The task is to find the thickness of a film with (10-11) faces for which the band gap of CaMg2Sb2 (P-3m1) equals 1.116 eV, allowing 0.007 eV. Runs are done with PBE in CP2K 2026.2. Structures were relaxed beforehand with r2SCAN. We are restricted to 7.1, 10.6, 14.2 and 17.7 Å. Any other setting cannot be run.

The first calculation, at 17.7 Å, comes out at 1.026 eV. A value below the target at the end of the range leaves only one direction open. The run with 14.2 Å comes next and gives 1.058 eV.

The change was in the right direction but too small. Continued to 10.6 Å, which gives 1.114 eV. That meets the target of 1.116 eV within tolerance. No further runs needed.